# Screening of crystals that contain barium for a given formation energy

Among 11 crystals that contain barium, a crystal with a formation energy of -2.05 eV/atom, within 0.10 eV/atom, is sought. Candidates are calculated one after another with r2SCAN, using the unnamed code. For all candidates, the mean atomic mass is available beforehand, as listed below.

| candidate | structure | mean atomic mass (u) |
|---|---|---|
| BaZrO3 | I4/mcm | 55.31 |
| BaSr3O8 | Immm | 44.02 |
| Ba3Zr2Te7 | I4/mmm | 123.97 |
| Ba2CaTi3O9 | Cmmm | 40.16 |
| BaCu4Pb3Te8 | I4mm | 127.12 |
| BaNi3O4 | Cmmm | 47.18 |
| Ba2Sc3GaO8 | P3 | 43.37 |
| BaIn2AuGe | I4mm | 127.31 |
| Ba3BiP | P-6m2 | 130.39 |
| BaSrCa2Sb2O | Imm2 | 80.66 |
| BaLaCu2O6 | P4/mmm | 49.93 |

Earlier results for crystals that contain barium show that those with a higher mean atomic mass mostly have a higher formation energy. This guides the choice of candidates.

Beginning with BaLaCu2O6, the calculation yields a formation energy of -1.90 eV/atom.

This is above the target, so a crystal with a lower mean atomic mass is taken next. The choice is BaSr3O8, whose mean atomic mass is 44.02 u, and it gives -2.07 eV/atom.

This crystal is therefore the one sought, and the search ends here.